Sought: the strain along [1-100] under uniaxial stress that gives AlInSbN (R3m) a mean nearest-neighbour distance of 2.171 Å, within 0.001 Å. All runs were made with PBE in VASP. No settings other than -2.25, -1.5, -0.75 and 0 % were considered in the calculations.

First, a run at 0 % is performed, giving 2.175 Å.

The next run used -0.75 %, which gave 2.171 Å. This setting was chosen on the side indicated by physics, since stretching a crystal usually moves its atoms apart and the preceding value was too high.

The deviation from the target is within the tolerance. The search was therefore closed.